Here we look for a crystal with a minimum direct gap of 0.758 eV, within 0.090 eV, among 10 crystals that contain selenium. One candidate at a time is calculated with HSE06 using VASP.

To guide the choice, the table below gives the known mean atomic mass for every candidate.

```
candidate             mean atomic mass (u)
Be4CdSe3S2 (I-4m2)                      45
InCd2AgSe4 (I-42m)                      95
Al2AgAsSe2 (I-4m2)                      66
TiPbSe3 (P4mm)                          98
MgZn3Se4 (Cm)                           67
Ag2HgSiTeSe3 (Cm)                      101
Zn2TeSe (P-4m2)                         84
Cd2SeS (I-42d)                          84
AlAgSeS (I2_12_12_1)                    61
ZnBeSe2 (Pmc2_1)                        58
```

What do earlier results for crystals that contain selenium tell us? Mostly, a higher mean atomic mass goes together with a smaller minimum direct gap, and we will let this guide the choice.

First on the list is AlAgSeS, which gives a minimum direct gap of 2.748 eV.

Because the result is too high, we choose TiPbSe3, whose mean atomic mass of 98 u is higher. Its result is 0.809 eV.

That value is close enough to the target of 0.758 eV, and this crystal is the one the search was after. It took two runs.